This search asks which share of Pt replaced by Pd gives PtGe (Pnma) a volume per atom of 16.879 Å³, to within 0.010 Å³. Each step is a SevenNet-l3i5 calculation in SevenNet. We can compute the crystal only at 0, 25, 50, 75 and 100 %.

We start at 50 % and obtain 16.814 Å³.

The value falls short, but a single point gives no direction. A second run at 0 % yields 16.942 Å³.

A linear estimate places the target around 25 %. We take the nearest setting, 25 %, and obtain 16.884 Å³.

That meets the target of 16.879 Å³ within the tolerance, so no further runs are needed.